Finding the biaxial strain in the (001) plane that gives Ni2Cu (I4/mmm) a target density

This section determines the biaxial strain in the (001) plane for which Ni2Cu (I4/mmm) attains a density of 9.410 g/cm³, to within 0.010 g/cm³, using PBEsol calculations in VASP 6.6.1. The calculations are possible at the settings -1, 0, +1 and +2 % and at no others.

The first calculation, at 0 %, gives 9.380 g/cm³. Stretching a crystal usually lowers its density, as is known from physics. With the current value too low, this fixes the side on which the next setting lies, and -1 % was therefore run. Its result was 9.448 g/cm³. Since the target of 9.410 g/cm³ falls between the results for -1 % and 0 %, and these are neighbouring settings, no setting in between is available to try. Neither result is within the tolerance, so the search stops here. The better of the two is 0 %, with 9.380 g/cm³, and interpolating linearly gives about -0.4 % as the point where the target would be met.